**Search among crystals of space group P6_222 for a target volume per atom**

To identify which of 11 crystals of space group P6_222 had a volume per atom of 13.78 Å³ within 0.60 Å³, the candidates were calculated individually with PBE in Quantum ESPRESSO 7.5. The table below gives the known mean atomic mass of each candidate.

```
candidate  mean atomic mass (u)
NbSi2                        50
GeO2                         35
CrSi2                        36
CO2                          15
MoC2                         40
YAl2P                        43
SnO2                         50
LaAl2P                       56
LaAl2B                       51
NbPb2                       169
WPb2                        199
```

For crystals of space group P6_222, previous results indicated that the mean atomic mass and the volume per atom mostly rose together, those with a higher mean atomic mass having a larger volume per atom. This informed the selection.

The search began with YAl2P, which gave a volume per atom of 20.78 Å³.

The value lay above the target, so the search moved to a lower mean atomic mass. For CO2, with 15 u, the calculation gave 8.20 Å³.

A straight line through the last two results put the target at a mean atomic mass of about 27 u. Of the candidates left, GeO2 came nearest, at 35 u, and it gave 16.86 Å³.

The search ended without a match. The results so far, together with the rule that guided the search, placed the mean atomic mass of the wanted crystal between 15 u and 35 u, but none of the untried candidates had a mean atomic mass in that range. The closest result was that of GeO2, at 16.86 Å³.